I search 12 crystals of three elements for a mean nearest-neighbour distance of 2.359 Å, within 0.030 Å. Each candidate gets its own MACE-MPA-0 calculation in MACE 0.3.16. The table below lists the mean atomic mass of each candidate, which is already known.

| candidate | mean atomic mass (u) |
|---|---|
| Hf5SiN8 (R-3m) | 73.8 |
| YTaGe2 (Pmc2_1) | 103.8 |
| MgZnTe2 (P-4m2) | 86.2 |
| Al2CO (P-4m2) | 20.5 |
| MgIr4O8 (R3m) | 70.9 |
| ZnCoO2 (R-3m) | 39.1 |
| Ir7SiGe (P3m1) | 160.7 |
| HgSnSe2 (R-3m) | 119.3 |
| MnNi2Si (Heusler) | 50.1 |
| Zr2CO (R-3m) | 52.6 |
| Ga2SbN (P3m1) | 68.8 |
| BaFe2P2 (I4/mmm) | 62.2 |

Earlier results for crystals of three elements show that those with a higher mean atomic mass mostly have a larger mean nearest-neighbour distance, and I use that to guide the choice.

HgSnSe2 goes first, at 2.956 Å. Too high, so I move to a lower mean atomic mass. ZnCoO2 has 39.1 u and comes out at 2.167 Å. From the last two results, a straight line gives about 58.6 u for the mean atomic mass. I take BaFe2P2 (62.2 u), the nearest candidate left, and get 2.434 Å. Going by a straight line through the last two results, the target lies near a mean atomic mass of 55.7 u. The closest remaining candidate is Zr2CO, at 52.6 u, which gives 2.306 Å. After four runs, the search ends without a match. The results so far and the rule behind the search point to a crystal with a mean atomic mass between 52.6 u and 62.2 u, but none of the untried candidates lies in that range. The closest value comes from Zr2CO, at 2.306 Å.